This section determines the share of S replaced by Se at which the volume per atom of ZnS (zinc blende) reaches 20.69 Å³, within 0.20 Å³, using PBEsol calculations in VASP 6.6.1. Runs can be carried out at 0, 25, 50, 75 and 100 %, and at no other setting.

The search begins at 0 %, where the result is 19.23 Å³. The value from the first run, made at the end of the available range, is too low. The search accordingly moves to the settings that remain on one side, beginning with 50 %, which gives 20.78 Å³. The target of 20.69 Å³ is thereby met within the tolerance, and the search ends after two runs. Interpolation between the runs places a value of exactly 20.69 Å³ at about 47.1 %.